The question considered here is at which biaxial strain in the (010) plane the effective hole mass of WMo3S8 (Pmm2) reaches 0.744 mₑ, to within 0.009 mₑ. It is answered by calculations with rev-vdW-DF2 in Quantum ESPRESSO. Calculations can be performed only at the following settings: 0, +1, +2 and +3 %.

Starting at 0 %, one obtains 0.763 mₑ. The next run uses +2 % and gives 0.677 mₑ. It was chosen because the first run, at a setting at one end of the range, had given a value that was too high, which left only settings on one side.

The target lies between the results at 0 % and +2 %, so the next run is at +1 %, between the two. It gives 0.716 mₑ. Between the adjacent settings 0 % and +1 % the result passes the target of 0.744 mₑ, yet neither falls within the tolerance. Interpolating linearly gives about +0.4 % as the point where the target would be reached. Of the two, 0 % comes closest, at 0.763 mₑ.

The following table gives all runs in the order in which they were made.

```
strain (%)  hole mass (mₑ)
0                    0.763
2                    0.677
1                    0.716
```